The task is to find the biaxial strain in the (0001) plane at which the mean nearest-neighbour distance of YSi2 (P6/mmm) reaches 2.601 Å, within 0.003 Å. We answer this with PBEsol calculations in Quantum ESPRESSO 7.5. The available settings are 0, +1, +2 and +3 %. Nothing in between can be computed.

The first setting is 0 %, which gives 2.583 Å. It helps to remember that stretching a crystal usually moves its atoms apart. Our value is too low, so +2 % is the next setting on the right side, and it gives 2.621 Å. A linear estimate from the last two runs points to about +0.9 %. We take +1 %, the closest available setting, and get 2.602 Å. The result lies within the tolerance, which completes the search.